# Finding the share of Zn replaced by Mg that gives ZnSe (zinc blende) a target band gap

Question: at which share of Zn replaced by Mg does the band gap of ZnSe (zinc blende) reach 1.8 eV, within 0.1 eV? Calculations with rev-vdW-DF2 in CP2K 2026.2 answer it. Runs are available only at 0, 25, 50, 75 and 100 %.

The first run is at 50 %. It gives 1.6 eV.

This is below the target. To find the direction, a second run is made at 75 %. It gives 1.9 eV.

That is close enough to 1.8 eV. Search done after two runs.

For exactly 1.8 eV, interpolation between runs gives about 66.7 %.